We calculate the Debye temperature of 12 crystals that contain aluminium one by one with MACE-MPA-0+D3(BJ) in MACE until one reaches 503 K within 20 K. The table below lists the known mean atomic mass of every candidate.

\begin{tabular}{lr}
\hline
candidate & mean atomic mass (u) \\
\hline
YScAl2O6 (P-3m1) & 28.38 \\
Sc2AlInN4 (P2/m) & 35.97 \\
Zn2AlGaIn2O8 (C2/m) & 41.79 \\
Al4Ga2Sb3AsP2 (P1) & 62.46 \\
AlGaAu2O4 (R-3m) & 69.33 \\
Y7AlN8 (Cm) & 47.59 \\
NaAl2AgSe4 (I-4) & 62.59 \\
Al8As5P3 (P2) & 42.71 \\
YAl3O6 (R3) & 26.58 \\
LaAlAg2O4 (C2/m) & 55.70 \\
AlGaIn8Sb10 (Cm) & 111.64 \\
Al2InSi3C3N3 (P31m) & 27.59 \\
\hline
\end{tabular}

Earlier results establish a rule that holds for crystals that contain aluminium: as the mean atomic mass rises, the Debye temperature mostly falls. This rule steers the search.

1. We calculate LaAlAg2O4 first and obtain 327 K.
2. The value falls short of the target, so we move to Sc2AlInN4, whose mean atomic mass of 35.97 u is lower. It gives 744 K.
3. The last two results, joined by a straight line, point to a mean atomic mass of about 47.37 u. Among the candidates left, Y7AlN8 with 47.59 u is nearest, and its result is 432 K.
4. Drawing a straight line through the two latest results, we expect the target at a mean atomic mass of about 44.95 u. We take Al8As5P3, at 42.71 u the closest left, and obtain 408 K.
5. For Al8As5P3, the result departs from the target despite the rule of thumb. The mean atomic mass alone does not determine the outcome. Since the result is too low, the next candidate has a lower mean atomic mass. We choose Zn2AlGaIn2O8 (41.79 u) and obtain 504 K.

This crystal meets the target of 503 K, and the search stops.